A worked search: the effective hole mass of crystals of space group Pmm2

In this example we had 11 crystals of space group Pmm2 and wanted to find one with an effective hole mass of 0.268 mₑ, within 0.050 mₑ. We calculated the effective hole mass with PBEsol in VASP, one candidate at a time. The minimum direct gap of each candidate was already known from earlier calculations. We listed these values in the table below.

\begin{tabular}{lr}
\hline
candidate & minimum direct gap (eV) \\
\hline
Al4Sb3P & 0.577 \\
CaHf2PbO6 & 3.251 \\
Al5InAs4P2 & 1.278 \\
ZrSiGe2O6 & 2.233 \\
KCuAgI3 & 1.523 \\
ScTi2AuO6 & 1.891 \\
CsLuHf2O6 & 4.192 \\
Al6Sb3AsP2 & 0.769 \\
Ga3AlAs4 & 0.754 \\
AlGa5As3P3 & 1.252 \\
Ta2O5 & 2.632 \\
\hline
\end{tabular}

From earlier results we knew that, for crystals of space group Pmm2, the effective hole mass mostly rose with the minimum direct gap. So when we needed a larger effective hole mass, we looked at candidates with a larger minimum direct gap. The first candidate was AlGa5As3P3, and its effective hole mass came out as 0.173 mₑ. We were below the target. Following the rule of thumb, we tried KCuAgI3, whose minimum direct gap of 1.523 eV is larger. The result was 0.707 mₑ. Using a linear estimate from the last two results, we expected the target at a minimum direct gap of about 1.300 eV. Among the remaining candidates, Al5InAs4P2 was nearest, at 1.278 eV. It gave 0.247 mₑ. This was the crystal we had been looking for, so the search stopped here.